## A target work function: choosing among films with (101) faces

The task: among 11 films with (101) faces, find one with a work function of 5.2 eV, within 0.1 eV. Each candidate takes an r2SCAN calculation in the unnamed code, run one after another.

Here is the mean nearest-neighbour distance of each candidate, as found in earlier calculations.

```
candidate       crystal structure                     film  mean nearest-neighbour distance (Å)
Ti4AlRu5(101)              P4/mmm                    8.9 Å                                2.491
Ti5Al2Sb8(101)                  –  11 Å, Al at the surface                                2.769
Cu2Ag3(101)                P4/nmm                   11.2 Å                                2.639
Nb3V13Pt2(101)                  –  11 Å, Nb at the surface                                2.531
VO2(101)                 P4_2/mnm                    9.5 Å                                1.771
V4W3(101)                  I4/mmm                    9.1 Å                                2.544
CoIrSi4(101)               P4/mmm                   12.8 Å                                2.285
Ti2MoGe2(101)              P4/mbm                   12.3 Å                                2.530
Ni4Mo(101)                   I4/m                    8.9 Å                                2.429
WGe2(101)                  I4/mmm                    9.2 Å                                2.637
Th4AlGa(101)                    –   9 Å, Ga at the surface                                3.037
```

We can use a trend from earlier results: in films with (101) faces, a larger mean nearest-neighbour distance usually comes with a smaller work function.

Starting with Ti2MoGe2(101), we get a work function of 4.0 eV. This lies below the target. A crystal with a smaller mean nearest-neighbour distance comes next, namely VO2(101) (1.771 Å), and the result is 5.2 eV. This crystal meets the target within the tolerance, and the search ends after two runs.